We searched for the biaxial strain in the (0001) plane that brought the mean nearest-neighbour distance of Zn3Cd5Se7S (R3m) to 2.559 Å, within 0.001 Å, using PET-OMat-S calculations performed with UPET 0.3.1. The grid of settings comprised -3.6, -2.4, -1.2 and 0 % only.

The first run, at 0 %, gave 2.566 Å. The run so far had given a value that was too high. The next setting, −1.2 %, was taken on the side indicated because stretching a crystal usually moves its atoms apart. It yielded 2.559 Å. The target was met at −1.2 %, where the calculation gave 2.559 Å.